Among 9 crystals that contain lithium, one is sought whose formation energy is -0.9670 eV/atom within 0.0800 eV/atom. Calculations with PBE in VASP are run on one candidate after another.

For reference, the table below gives the volume per atom of the candidates, taken from earlier calculations.

```
candidate	volume per atom (Å³)
Li4In2SnPb (R-3m)	20.580
Li3SbTe4 (I-42m)	32.776
LiMnFeNi (Pmmm)	12.171
LiIn2 (CdI2 type)	23.299
Li2CN2 (I4/mmm)	11.946
Li2TaAsO6 (R3)	10.779
LiTaO3 (P4/mbm)	11.615
Li2SO4 (P2_1/c)	12.142
Li6LaYAs4 (P2/m)	18.448
```

We can use a trend seen before in crystals that contain lithium: a larger volume per atom mostly comes with a higher formation energy. It points to the next candidate. The first candidate is Li3SbTe4. Its formation energy comes out at -0.5252 eV/atom. Since the result is too high, we turn to LiIn2, which has a smaller volume per atom (23.299 Å³). It gives -0.1552 eV/atom. The result for LiIn2 moved away from the target, against the rule of thumb. So the volume per atom is not all that counts. Since the result is too high, we turn to Li4In2SnPb, which has a smaller volume per atom (20.580 Å³). It gives -0.2989 eV/atom. That is above the target. A crystal with a smaller volume per atom should help, so Li6LaYAs4 (18.448 Å³) is next, giving -1.0180 eV/atom. This is the one. No further candidates are needed.